Among 11 crystals that contain barium, the search is for one with a band gap of 3.7 eV within 0.2 eV, using HSE06 calculations in VASP, one candidate at a time. Before these calculations, all structures were relaxed with r2SCAN. The following table gives the mean atomic mass of each candidate, which is already known.

```
candidate     structure  mean atomic mass (u)
BaCuO2             Cmcm                  58.2
Ba2ZrHfO6         Fm-3m                  64.0
Ba2N               R-3m                  96.2
BaSe3              C2/m                  93.6
Ba2TiSnS6          P4mm                  63.4
Ba3PdO4          I4/mmm                  72.8
Ba2YSbO6          Fm-3m                  58.1
BaHfAs2O8         P-3m1                  49.5
Ba2HfTiO6          P4mm                  59.7
Ba2SrHfTi2O9       Cmmm                  52.0
Ba2ZnWO6          Fm-3m                  62.0
```

Earlier results for crystals that contain barium show that those with a higher mean atomic mass mostly have a smaller band gap, and this guides the choice.

For Ba2YSbO6, the first candidate, the band gap comes out as 5.7 eV. Since the result is above the target, the next candidate has a higher mean atomic mass. The choice is Ba3PdO4 (72.8 u), which gives 3.7 eV. Its value matches the target of 3.7 eV within the tolerance, so the search ends here.